Screening crystals that contain zinc by elastic constant C13

Which of 11 crystals that contain zinc has an elastic constant C13 of 55.9 GPa, within 1.0 GPa? The elastic constant C13 was calculated with PET-OMAD-S in UPET, one candidate at a time. The volume per atom of each candidate is known from earlier calculations and listed below.

| candidate | structure | volume per atom (Å³) |
|---|---|---|
| ZnHgTeS | R3m | 26.5 |
| ZrZnH6 | R-3m | 6.6 |
| NaZnP | P4/nmm | 18.4 |
| Zn2HgTe2Se | I-4m2 | 28.1 |
| Mg2Zn3Hg3S8 | P3m1 | 22.2 |
| La6MgZn | P4/mmm | 30.1 |
| Mg2Zn2CdS5 | I-4m2 | 21.6 |
| ZnAl4Pt | I422 | 15.9 |
| Zn4CdSe4S | R3m | 22.8 |
| ZnAl7 | P4/mmm | 16.0 |
| Zn6Te2SeS3 | P3m1 | 22.6 |

For crystals that contain zinc, previous calculations suggest a simple rule: where the volume per atom is larger, the elastic constant C13 is mostly lower. The next candidate is picked accordingly.

The first candidate is ZnAl4Pt, whose elastic constant C13 comes out at 81.9 GPa.

That is too high, so a crystal with a larger volume per atom comes next: ZnHgTeS, with a volume per atom of 26.5 Å³. It gives 34.0 GPa.

A linear estimate from the last two results points to a volume per atom near 21.7 Å³. The closest remaining candidate is Mg2Zn2CdS5, at 21.6 Å³, which yields 55.3 GPa.

So this is the crystal we were after, and no further candidates need checking.